Targeting a specified density in Ni2Pd2SiGe3 (Pm) through control of biaxial strain in the (001) plane

Calculations with PBEsol, performed in the unnamed plane-wave code, are used to determine the biaxial strain in the (001) plane at which the density of Ni2Pd2SiGe3 (Pm) equals 8.614 g/cm³ to within 0.020 g/cm³. Within this study, a crystal can be evaluated at -3, -1.5, 0, +1.5 and +3 % only.

At 0 %, the initial calculation yields 8.408 g/cm³. So far the value is too low. It is known that stretching a crystal usually lowers its density. The search therefore moves to -1.5 %, and the result is 8.511 g/cm³. A straight line through the last two results reaches the target at about -3.0 %. The nearest available setting, -3 %, gives 8.604 g/cm³. With this result inside the tolerance, the search is complete after three runs.